Calculations with PBE in GPAW were used to find the biaxial strain in the (001) plane at which WO3 (ReO3 type) attains a volume per atom of 13.946 Å³, within 0.040 Å³. Only the values -1.5, -0.75, 0, +0.75 and +1.5 % can be sampled in the calculations.

Initially, a value of 14.213 Å³ was obtained at +0.75 %. The result up to this point was too high. This, together with the fact that stretching a crystal usually gives it more volume, led to -0.75 % being calculated next, and 13.822 Å³ was obtained. A linear estimate from the last two runs places the target near -0.27 %. The run was made at 0 %, the closest setting available, and gave 14.017 Å³. Between -0.75 % and 0 %, two neighbouring settings, the target of 13.946 Å³ is passed, but neither result lies within the tolerance. The nearer one belongs to 0 % and amounts to 14.017 Å³. On a straight line between the two, the target would be reached at about -0.27 %.

The table below gives every run in the sequence in which it was carried out.

\begin{tabular}{lr}
\hline
strain (\%) & volume per atom (Å³) \\
\hline
0.75 & 14.213 \\
-0.75 & 13.822 \\
0 & 14.017 \\
\hline
\end{tabular}